### Matching a wanted minimum direct gap within crystals that contain phosphorus

The task is to find, among 14 crystals that contain phosphorus, a crystal whose minimum direct gap is 0.84 eV within 0.06 eV. Calculations with LDA in GPAW 26.7.0 treat one candidate after another. Each crystal structure had been relaxed with PBE beforehand. For every candidate, the mean atomic mass is known in advance:

```
candidate	structure	mean atomic mass (u)
Ga2InP3	Cmc2_1	57.86
InCuPI	I2_12_12_1	84.06
AlGaIn2P4	P3m1	56.28
CdGePN	P3m1	57.51
AlGa2As2P	P3m1	57.87
Ca2PF	R-3m	32.53
AlIn3AsP3	R3m	67.41
Au2AsPO8	C2	52.32
Ga3In2As2P3	Cm	68.16
Ga4AsP3	P-43m	55.84
GaInP2	Pmn2_1	61.62
Li2TaPO6	R-3	32.18
B4Sb2AsP	P-42m	49.08
MgSnP2	I-42d	51.24
```

Previous work on crystals that contain phosphorus shows that their mean atomic masses and minimum direct gaps mostly move in opposite directions, which guides the selection. First comes CdGePN, whose minimum direct gap is 0.25 eV. Since the value falls short of the target, B4Sb2AsP follows, with a lower mean atomic mass of 49.08 u. It yields 0.86 eV. This result lies within the tolerance, which identifies the crystal being searched for.